Let me now determine at which biaxial strain in the (001) plane the volume per atom of Si3Ge5 (Cm) equals 21.915 Å³ to within 0.020 Å³. I calculate it with PBEsol, running GPAW 26.7.0. My calculations are limited to the following settings: 0, +0.5, +1 and +1.5 %.

Starting at 0 %, I find 21.774 Å³. The value so far is too low. Since stretching a crystal usually gives it more volume, I move to +0.5 %, which gives 21.922 Å³. The result lies within the tolerance of the target, so I am done after two runs.